Selection of a crystal by maximum zone-centre phonon frequency without LO shift among crystals of space group R3m

To identify a crystal with a maximum zone-centre phonon frequency without LO shift of 325 cm⁻¹ (tolerance 20 cm⁻¹) among 8 crystals of space group R3m, candidates were calculated sequentially with SevenNet-l3i5+D3(BJ) in SevenNet.

Values of mean nearest-neighbour distance for each candidate, from earlier calculations, are listed below.

```
candidate   mean nearest-neighbour distance (Å)
MoS2                                      2.404
InAlSb2                                   2.703
MgHg4O5                                   2.141
CsLiTaNbO6                                2.020
Bi2TeSeS                                  2.949
TiSi4C5                                   1.895
Zn3AlGaO6                                 1.945
ScZn3GaO6                                 1.981
```

Earlier results for crystals of space group R3m show that those with a larger mean nearest-neighbour distance mostly have a lower maximum zone-centre phonon frequency without LO shift. This guides the choice of candidates.

The search starts with InAlSb2, which gives 287 cm⁻¹.

Too low. Moving to a smaller mean nearest-neighbour distance, the next run is MgHg4O5 (mean nearest-neighbour distance 2.141 Å), with a result of 536 cm⁻¹.

Above target. Next is MoS2, with a larger mean nearest-neighbour distance (2.404 Å). Result: 460 cm⁻¹.

The search terminates here, after three runs, with no crystal found. The current results, read against the search rule, indicate a mean nearest-neighbour distance between 2.404 Å and 2.703 Å for the wanted crystal. No remaining candidate has a mean nearest-neighbour distance within these limits. The closest computed value was 287 cm⁻¹, for InAlSb2.